# Which strain along [010] under uniaxial stress brings Ge2N2O (Cmc2_1) to the target minimum direct gap?

Here we search for the strain along [010] under uniaxial stress at which the minimum direct gap of Ge2N2O (Cmc2_1) equals 3.45 eV to within 0.01 eV, using r2SCAN in the unnamed plane-wave code. The workflow supports runs at -2, -1, 0, +1 and +2 % and at no other settings.

The first run, at 0 %, gives 3.52 eV.
The result is too high, and with just one run the direction is unclear. We therefore try +2 %, which gives 3.45 eV.
That is inside the tolerance for a target of 3.45 eV, so we stop after two runs.